For RhPb2 (I4/mcm), the aim is a mean nearest-neighbour distance of 2.7490 Å, within 0.0020 Å, and the quantity to be varied is the thickness of a film with (101) faces. The calculations were carried out at the PBEsol level in GPAW 26.7.0. Calculations are, however, available only at 4.4, 6.6, 8.8 and 11 Å, so the answer must be drawn from these settings alone.

The first run, at 4.4 Å, gives 2.7382 Å.
At the extreme setting tried first, the value came out too low. This leaves only the settings on one side of it, and of these 8.8 Å is the next to be tried, yielding 2.7673 Å.
With the target enclosed by the runs at 4.4 Å and 8.8 Å, the calculation is repeated at 6.6 Å, which gives 2.7496 Å.
With the target met to within the tolerance, nothing further is required.